## Picking a crystal from crystals that contain tungsten by its formation energy

Which of these 12 crystals that contain tungsten has a formation energy of −0.29 eV/atom, within 0.03 eV/atom? I calculated the formation energy with r2SCAN+D3(BJ) in VASP 6.6.1, one candidate at a time.

The table below gives the volume per atom of each candidate, taken from earlier calculations.

```
candidate    structure  volume per atom (Å³)
W2Se3S              Cm                 19.95
W2Mo2SeS7           Pm                 18.25
WMo3Te8             Pm                 25.80
WMoS4            P-3m1                 17.91
TiWTeS3           P3m1                 20.49
WSnS4               Cm                 20.80
TaNbW2Se4S4         Pm                 20.02
NbWSe4           P-3m1                 21.28
WMoSeS3             Pm                 18.55
W2Se3S          P2_1/m                 19.94
TaWMo2Se8         Pmm2                 20.84
W3MoTe4Se4          Cm                 23.26
```

Earlier results for crystals that contain tungsten show that those with a larger volume per atom mostly have a higher formation energy. I used this to guide the choice.

1. First candidate: W2Se3S (Cm), with −0.70 eV/atom.
2. That is too low, so next is a crystal with a larger volume per atom: W3MoTe4Se4, with 23.26 Å³. It gives −0.38 eV/atom.
3. Too low. I moved to WMo3Te8, whose volume per atom is larger at 25.80 Å³, and got −0.24 eV/atom.

After three runs, the search ends without a match. Going by the results so far and the rule I used to pick candidates, the crystal I am after should have a volume per atom between 23.26 Å³ and 25.80 Å³, but none of the untried candidates falls in that range. The closest I got was WMo3Te8, at −0.24 eV/atom.